## Screening crystals of space group R-3m that contain bismuth for a chosen density

With MACE-MPA-0 in MACE 0.3.16, the density of 15 crystals of space group R-3m that contain bismuth is calculated in turn to find one within 0.200 g/cm³ of 7.975 g/cm³. The mean atomic mass of each candidate is already known:

| candidate | mean atomic mass (u) |
|---|---|
| Cs4VBiCl12 | 68 |
| NaLi6BiO6 | 26 |
| Pd6GeBi | 115 |
| Co3BiO8 | 43 |
| AgSnBi | 145 |
| NaBiSe2 | 97 |
| Mn3BiO8 | 42 |
| NaAg4Bi2 | 125 |
| Li6AgBiO6 | 32 |
| RbBiS2 | 90 |
| AgBiS2 | 95 |
| CaZrBi2 | 137 |
| RbLi6BiO6 | 31 |
| NaBiS2 | 74 |
| RbBiO2 | 82 |

Among crystals of space group R-3m that contain bismuth, a higher mean atomic mass mostly goes with a higher density, according to earlier results. The search uses this.

First comes RbBiO2, which gives 7.021 g/cm³. That is too low, so a crystal with a higher mean atomic mass comes next: NaBiSe2, with 97 u. It gives 5.845 g/cm³. The result for NaBiSe2 moved away from the target, against the rule of thumb, so the mean atomic mass is not all that counts. The search goes on. Since the result lies below the target, the next candidate has a higher mean atomic mass. It is CaZrBi2, at 137 u, and it gives 7.544 g/cm³. The value is too low, so AgSnBi is tried next for its higher mean atomic mass of 145 u. It gives 7.993 g/cm³. The search therefore ends here with the crystal sought.